The goal was to identify which of 14 crystals of the Cu3Au type that contain iron has an elastic constant C44 of 116.1 GPa to within 3.0 GPa. For this purpose, the elastic constant C44 was calculated with PBEsol in VASP 6.6.1, one candidate after another. The candidates and their formation energy, taken from earlier calculations, are summarised in the following table.

```
candidate,formation energy (eV/atom)
GaFe3,-0.14
Fe3Si,-0.31
Fe3Pd,0.10
TaFe3,-0.08
ZnFe3,0.04
Fe3Sn,0.07
Fe3Ni,0.06
Fe3Ge,-0.13
Fe3Mo,0.02
Fe3Ag,0.35
Fe3Sb,0.12
NbFe3,-0.03
AlFe3,-0.18
LiFe3,0.27
```

Earlier results for crystals of the Cu3Au type that contain iron show that those with a higher formation energy mostly have a lower elastic constant C44, and this trend guided the choice among the candidates.

We began with Fe3Ni, for which the calculation yields 152.8 GPa. This is above the target, so we turned to a crystal with a higher formation energy, namely LiFe3 (0.27 eV/atom), which gives 115.7 GPa. This candidate is accordingly the crystal in question, which brought the search to an end.